# Setting the thickness of a film with (100) faces to match a wanted electron affinity for RbCuTe (P4/nmm)

This search looks for the thickness of a film with (100) faces that brings the electron affinity of RbCuTe (P4/nmm) to 2.14 eV within 0.02 eV, using PySCF with PBE. Calculations are possible at 4.7, 7.1, 9.4 and 11.8 Å, and at no other settings.

At 11.8 Å, the first calculation comes out at 2.26 eV.

With the first run at the end of the range already too high, every remaining candidate lies on one side. The workflow picks 7.1 Å and obtains 2.14 eV. This is within the tolerance of the target, so the search stops here.